Progress report: searching crystals of space group R-3m that contain iridium for a chosen mean nearest-neighbour distance

This search covers 11 crystals of space group R-3m that contain iridium. The aim is a mean nearest-neighbour distance of 2.50 Å, with a tolerance of 0.01 Å, and the mean nearest-neighbour distance is computed with r2SCAN in VASP for one candidate at a time. The candidates and their known mean atomic mass are listed in the table.

```
candidate  mean atomic mass (u)
AuIrTe2                     161
Al4CoIr2                     79
Ni3IrSi8                     49
AuIrSe2                     137
IrMo                        144
Al2PtIr                     110
Ir                          192
AlCu6Ir                      75
AuIrS2                      113
CuIr                        128
NiIrSi4                      61
```

Among crystals of space group R-3m that contain iridium, a higher mean atomic mass has mostly gone together with a larger mean nearest-neighbour distance in earlier results. That trend helps decide which candidate to try next. A first run for NiIrSi4 yields 2.36 Å. That is too low, so the next candidate should have a higher mean atomic mass. We chose Al2PtIr, whose mean atomic mass is 110 u, and it gives 2.59 Å. From a linear estimate through the last two points, the target corresponds to a mean atomic mass near 91 u. The closest candidate left is Al4CoIr2, at 79 u, which yields 2.50 Å. The result lies close enough to 2.50 Å, which makes this crystal the one we wanted. The search ended after three runs.